Here 12 crystals that contain magnesium are checked one at a time for a minimum direct gap of 3.2 eV, to within 0.1 eV, using AM05 in Quantum ESPRESSO 7.5.

From earlier calculations, we already know the volume per atom of every candidate. The table lists them.

```
candidate,volume per atom (Å³)
BaMg2Sb2 (P-3m1),31.9
Y2MgO4 (I4/mmm),11.9
MgTe (rock salt),25.9
MgCdSe2 (P-4m2),27.5
MgHgTe2 (I-42d),34.5
La2MgSiO6 (P4/mmm),11.0
MgZn3Se4 (P3m1),23.4
MgHgS2 (P3m1),24.2
MgCdTe2 (P-4m2),34.3
Mg2SiO4 (spinel),9.5
La2MgGeO6 (P4/mmm),11.6
MgHgTeSe (R3m),30.9
```

Earlier results for crystals that contain magnesium show that those with a larger volume per atom mostly have a smaller minimum direct gap. We use this to choose the next candidate.

The first candidate is Mg2SiO4. Its minimum direct gap comes out at 4.9 eV. That is too high, so next is a crystal with a larger volume per atom. This is MgZn3Se4, at 23.4 Å³, and it gives 1.4 eV. The result is too low. We move to La2MgGeO6, whose volume per atom is smaller at 11.6 Å³, and get 2.9 eV. Since the result is too low, we turn to La2MgSiO6, which has a smaller volume per atom (11.0 Å³). It gives 3.1 eV. That fits the target of 3.2 eV. The crystal is found after four runs.